For ZrTi2Zn2Sn2 (Fmmm), I want to know at which biaxial strain in the (010) plane the density equals 7.359 g/cm³ to within 0.020 g/cm³. I run VASP with PBE at a series of settings to find out. Runs are possible only at -3, -2, -1 and 0 %, so the answer has to come from these settings.

At 0 % I get 7.029 g/cm³.
The value so far was too low. Since stretching a crystal usually lowers its density, I moved to -1 %, on the side this points to, and obtained 7.140 g/cm³.
From a straight line through the two most recent points, the target should be near -3.0 %. Running at -3 %, the closest available setting, gives 7.365 g/cm³.
This result lies within the tolerance, and I ended the search at this point.